The target is a volume per atom of 17.7 Å³, within 0.8 Å³, among 11 crystals of space group I4/mmm. Each candidate is calculated in turn with PBE+D3(BJ), using CP2K 2026.2. The mean atomic mass of each candidate is already known:

```
candidate  mean atomic mass (u)
Bi2SeO2                     106
Ba8Bi4H2O                   130
Al3Sn                        50
In2Se                       103
LaC2                         54
Sn                          119
Ca4BiI5                     100
Ba8As4H2O                    94
K2MgH4                       15
Ca4Sb2O                      60
In2Cu                        98
```

The choice is guided by earlier results for crystals of space group I4/mmm: those with a higher mean atomic mass mostly have a larger volume per atom.

The first candidate is Ba8As4H2O, with a volume per atom of 31.3 Å³. With the result too high, Al3Sn is chosen for its lower mean atomic mass of 50 u. It returns 18.9 Å³. Too high a value calls for a lower mean atomic mass. The candidate K2MgH4, with 15 u, is calculated next and gives 15.3 Å³. No match was found. Judging by the results gathered and the rule used to steer the search, the expected mean atomic mass lies between 15 u and 50 u, but none of the candidates not yet tried falls within it. Of the crystals computed, Al3Sn came closest, at 18.9 Å³.